## Mean nearest-neighbour distance of Si (I4_1/amd) and the strain along [110] under uniaxial stress required for a given value

At what strain along [110] under uniaxial stress does the mean nearest-neighbour distance of Si (I4_1/amd) reach 2.4976 Å, within 0.0020 Å? Calculations with PBEsol in VASP 6.6.1 are used to answer this. The available runs are limited to the settings -2.4, -1.2, 0, +1.2 and +2.4 %.

At 0 %, the starting point, the result is 2.4734 Å. The value so far is too low. Since stretching a crystal usually moves its atoms apart, the next setting is +1.2 %, which gives 2.4866 Å. The straight line through the two most recent results meets the target at about +2.2 %. The nearest possible setting is +2.4 %, and it gives 2.4968 Å. The result meets the target within the tolerance, and the search stops here, after three runs.